# Strain along [1-100] under uniaxial stress needed for the target uniaxial stress of SiC (P3m1)

This report tracks a search for the strain along [1-100] under uniaxial stress that brings the uniaxial stress of SiC (P3m1) to 3.9 GPa within 0.7 GPa, using PBEsol in VASP. Calculations can be run at -1.6, -0.8, +0.8 and +1.6 % and at no other settings.

The first run, at -1.6 %, gives -7.5 GPa.
It is known that more stretching needs more tensile stress. With the value too low, the next setting is +0.8 %, and it gives 3.7 GPa.
The result meets the target of 3.9 GPa within tolerance, and the search is complete.